Here we look for a crystal with a maximum atomic spin moment of 3.59 μB, within 0.10 μB, among 14 crystals of space group P3m1. One candidate at a time is calculated with PBEsol using SIESTA 5.4.2. From earlier calculations we already know the volume per atom of each candidate. The table lists them.

```
candidate  volume per atom (Å³)
MnWAsP                     14.3
NiPt2Rh                    13.8
ZnCoSeO                    15.8
MnNiAsBr                   16.8
NbCrN2                     11.5
VMnAsP                     13.7
Mn6TeSe4S                  25.2
CoNiMo                     12.1
CoCuSe2                    19.5
CoCuAu                     13.4
MnCuSe2                    22.0
MnRhBiAs                   19.2
LaTiO3                     12.9
Zn5CuO6                    11.7
```

For crystals of space group P3m1, earlier results show a common pattern: when the volume per atom is larger, the maximum atomic spin moment is mostly larger as well. Let's use that to pick candidates.

Starting with NbCrN2, the calculation yields 1.54 μB. Because the result is too low, we choose MnNiAsBr, whose volume per atom of 16.8 Å³ is larger. Its result is 3.46 μB. This is too low, so a crystal with a larger volume per atom is taken next: MnRhBiAs, with 19.2 Å³. It gives 3.59 μB. This crystal matches the target, which ends the search after three runs.